## Adjusting the biaxial strain in the (110) plane to set the strain normal to the plane of CsRbH2 (P4/mmm)

Calculations at the PBEsol+D3(BJ) level in SIESTA were used to locate the biaxial strain in the (110) plane at which CsRbH2 (P4/mmm) attains a strain normal to the plane of 0.561 %, to within 0.100 %. Runs can be carried out only at -2.4, -1.2, +1.2 and +2.4 %, with no intermediate settings.

The search starts at -2.4 % with a result of 1.122 %. With the current value too high, the choice of the next setting follows from the fact that a crystal that is stretched in a plane usually gets thinner across it. Accordingly, -1.2 % is calculated next and yields 0.571 %. Since this is within the tolerance, the search is complete after two runs.